## Films that contain tantalum and the search for a wanted density of states near the Fermi level

We look among 10 films that contain tantalum for one whose density of states near the Fermi level equals 0.492 states/eV per atom to within 0.030 states/eV per atom. Each candidate in turn receives a PBEsol calculation in the unnamed code. For each candidate, the mean nearest-neighbour distance is already known from previous calculations. The table collects these values.

<table>
<tr><th>candidate</th><th>crystal structure</th><th>film</th><th>mean nearest-neighbour distance (Å)</th></tr>
<tr><td>Ta6Nb(100)</td><td>C2/m</td><td>10.3 Å</td><td>2.749</td></tr>
<tr><td>ZrTa5Nb(100)</td><td>–</td><td>10 Å, Zr at the surface</td><td>2.781</td></tr>
<tr><td>HfTa5Nb(100)</td><td>–</td><td>10 Å, Hf at the surface</td><td>2.783</td></tr>
<tr><td>Hf4Ti2Ta9(001)</td><td>–</td><td>9 Å, Ti at the surface</td><td>2.701</td></tr>
<tr><td>TaGe2(11-20)</td><td>P6_222</td><td>6.6 Å</td><td>2.611</td></tr>
<tr><td>Hf2Ta3(001)</td><td>C2/m</td><td>14.5 Å</td><td>2.777</td></tr>
<tr><td>Ta2CN(110)</td><td>Cmc2_1</td><td>8.2 Å</td><td>2.136</td></tr>
<tr><td>Zr2Hf4Ta9(001)</td><td>–</td><td>9 Å, Zr at the surface</td><td>2.742</td></tr>
<tr><td>Ta5NbV(100)</td><td>–</td><td>10 Å, V at the surface</td><td>2.699</td></tr>
<tr><td>Sc2Hf4Ta9(001)</td><td>–</td><td>9 Å, Sc at the surface</td><td>2.740</td></tr>
</table>

Earlier calculations on films that contain tantalum reveal a trend: the crystals with a larger mean nearest-neighbour distance mostly show a higher density of states near the Fermi level as well. The search follows this trend.

For Hf4Ti2Ta9(001), our first candidate, the calculation yields 1.328 states/eV per atom. This result is too high, so we turn to a crystal with a smaller mean nearest-neighbour distance: Ta2CN(110), whose mean nearest-neighbour distance is 2.136 Å. It gives 0.493 states/eV per atom. With this crystal the search reaches its goal. It takes two runs in all.